### Longitudinal speed of sound among crystals of space group P1

Target: a longitudinal speed of sound of 7.549 km/s, within 0.200 km/s. Candidates: 15 crystals of space group P1. Method: PBE in the unnamed plane-wave code, one calculation at a time. The mean atomic mass is known for all of them. It is listed below.

```
candidate      mean atomic mass (u)
Si14Ge4SnC                     40.7
TiSi2GeN4O2                    26.5
SiGeSnO6                       35.0
Si9Ge3N16                      24.8
In4AsPO10                      45.3
Zn4SiGe3N8                     38.7
Ga2TeS2                        66.2
Al3GaIn2N6                     38.7
AlGa5Sb2As4                    76.6
Si3GeN4O2                      24.5
Al2In4SbAs3P2                  76.8
Ga4Te5S                        94.9
CaAlGa3O7                      32.4
AlIn5SbAs3P2                   84.1
Al5InSbAs3P2                   54.9
```

Earlier results for crystals of space group P1 show a trend. Those with a higher mean atomic mass mostly have a lower longitudinal speed of sound. This guides the choice.

AlIn5SbAs3P2 is calculated first. It gives 4.215 km/s. The last result is too low. So a crystal with a lower mean atomic mass is next: Si14Ge4SnC, with 40.7 u. It gives 7.019 km/s. Draw a straight line through the last two results. The target falls at a mean atomic mass of roughly 32.5 u. Next: CaAlGa3O7, with 32.4 u. It gives 6.283 km/s. CaAlGa3O7 breaks the rule of thumb. Its result lies further from the target. Other factors besides the mean atomic mass matter. The search continues. Since the result is too low, the next candidate has a lower mean atomic mass. This is Si3GeN4O2, with 24.5 u. Its result: 8.436 km/s. Linear estimate from the last two results: a mean atomic mass of about 27.8 u. The nearest remaining candidate is TiSi2GeN4O2 (26.5 u). Result: 7.458 km/s. The tolerance is met, so this is the crystal we wanted.